### Selecting from films with (10-10) faces by electron affinity

Calculations with r2SCAN in VASP were made, one candidate at a time, to find which of 8 films with (10-10) faces reached an electron affinity of 4.58 eV, within 0.10 eV.

The band gap of each candidate was already known from earlier calculations and is listed below.

```
candidate             crystal structure    film  band gap (eV)
MgZn3Cd2S6(10-10)                  P31m   5.9 Å          2.953
ThNa2F6(10-10)                    P-62m   5.2 Å          7.065
CdSe(10-10)                    wurtzite  15.2 Å          1.440
AlN(10-10)                     P6_3/mmc  11.4 Å          2.363
GaAs(10-10)                    wurtzite  10.3 Å          1.353
H4NF(10-10)                      P6_3mc  11.3 Å          6.411
ZnO(10-10)                     wurtzite   5.7 Å          1.663
Zn2CdHg3Se3S3(10-10)               P31m  12.4 Å          1.329
```

For films with (10-10) faces, a larger band gap had mostly coincided with a smaller electron affinity in earlier results, so candidates were selected with this in mind.

For the first candidate, ZnO(10-10), the calculation gave an electron affinity of 4.29 eV.

The result was too low. A candidate with a smaller band gap was therefore chosen, Zn2CdHg3Se3S3(10-10) at 1.329 eV, and it gave 4.59 eV.

This was the crystal that had been sought, and the search ended there.